Strain along [001] under uniaxial stress and the mean nearest-neighbour distance of ZrTiPb2O6 (P4mm)

We search for the strain along [001] under uniaxial stress that brings the mean nearest-neighbour distance of ZrTiPb2O6 (P4mm) to 2.050 Å within 0.001 Å, using PBE in VASP 6.6.1. We can run calculations only at -3, -2, -1 and 0 %.

The search begins at −3 %, which gives 2.055 Å.

The search opens at the extreme end of the range, and the result there is too high. That leaves settings on one side only. We run −1 % next and obtain 2.050 Å. That result meets the tolerance, and the search ends after two runs.